Which of 14 films with (11-20) faces has an electron affinity of 4.0 eV within 0.1 eV? The electron affinity is calculated with PBEsol in VASP 6.6.1, one candidate at a time. The table lists the band gap of each candidate from previous calculations.

```json
[
  {"candidate": "Zn2Cd2TeS3(11-20)", "crystal structure": "P3m1", "film": "10.1 Å", "band gap (eV)": 1.169},
  {"candidate": "InN(11-20)", "crystal structure": "wurtzite", "film": "3.5 Å", "band gap (eV)": 1.088},
  {"candidate": "BaS(11-20)", "crystal structure": "NiAs type", "film": "4.4 Å", "band gap (eV)": 2.327},
  {"candidate": "BeO(11-20)", "crystal structure": "wurtzite", "film": "4.0 Å", "band gap (eV)": 5.282},
  {"candidate": "GaIn2AsN2(11-20)", "crystal structure": "P3m1", "film": "3.6 Å", "band gap (eV)": 1.465},
  {"candidate": "MgSnN2(11-20)", "crystal structure": "P3m1", "film": "6.8 Å", "band gap (eV)": 0.455},
  {"candidate": "K4ZnAsP(11-20)", "crystal structure": "R3m", "film": "8.5 Å", "band gap (eV)": 0.327},
  {"candidate": "CdPbSeS(11-20)", "crystal structure": "R3m", "film": "6.1 Å", "band gap (eV)": 2.000},
  {"candidate": "InAgO2(11-20)", "crystal structure": "R-3m", "film": "4.9 Å", "band gap (eV)": 0.656},
  {"candidate": "Ga2AsP(11-20)", "crystal structure": "R3m", "film": "3.9 Å", "band gap (eV)": 1.633},
  {"candidate": "MgSiO3(11-20)", "crystal structure": "R3c", "film": "9.7 Å", "band gap (eV)": 3.625},
  {"candidate": "YCuSO(11-20)", "crystal structure": "R3m", "film": "7.6 Å", "band gap (eV)": 1.669},
  {"candidate": "Al3Ga2SbAs4(11-20)", "crystal structure": "R3m", "film": "8.2 Å", "band gap (eV)": 0.844},
  {"candidate": "GeSn2Te2S(11-20)", "crystal structure": "P3m1", "film": "8.4 Å", "band gap (eV)": 0.600}
]
```

Previous results for films with (11-20) faces link a larger band gap mostly to a smaller electron affinity, and the choice is based on this. We start with Al3Ga2SbAs4(11-20), whose electron affinity comes out as 4.2 eV. A larger band gap should lower the result, so Zn2Cd2TeS3(11-20) (1.169 eV) is calculated next, giving 4.0 eV. This is the crystal sought, and the search ends.